## Screening crystals that contain barium by maximum zone-centre phonon frequency without LO shift

This search covers 14 crystals that contain barium. The goal is a maximum zone-centre phonon frequency without LO shift of 686.0 cm⁻¹, within 20.0 cm⁻¹. Each candidate is calculated in turn with PBEsol in the unnamed code.

Earlier calculations give the bulk modulus for every candidate. They are listed here.

```
candidate,bulk modulus (GPa)
Ba2ZrRuO6 (Fm-3m),177
Ba2AlSbO6 (P4/mmm),152
BaSrHfTiO6 (P4/nmm),174
Ba4Zr3SnO12 (P4/mmm),160
Ba3Hf2SnO9 (P4/mmm),164
BaLiP (P-62m),40
BaSrZrTiO6 (Pmmm),172
BaSrHfPbO6 (P4_2/mmc),146
Ba3HfTi2O9 (P-3m1),175
Ba3ZrPb2O9 (P-3m1),134
Ba2TiPbO6 (Amm2),111
Ba2MgAs2 (Cmc2_1),38
KBaTi2O6 (Fm-3m),168
Ba2CdSe2F2 (P-4m2),50
```

Candidates are chosen with one trend in mind. In earlier results for crystals that contain barium, those with a higher bulk modulus mostly show a higher maximum zone-centre phonon frequency without LO shift. The first candidate is Ba3Hf2SnO9. Its maximum zone-centre phonon frequency without LO shift comes out as 734.4 cm⁻¹. The value exceeds the target. The search moves to a lower bulk modulus. Ba2AlSbO6 has 152 GPa and gives 672.9 cm⁻¹. This matches the target of 686.0 cm⁻¹ within the tolerance. The search ends with this crystal.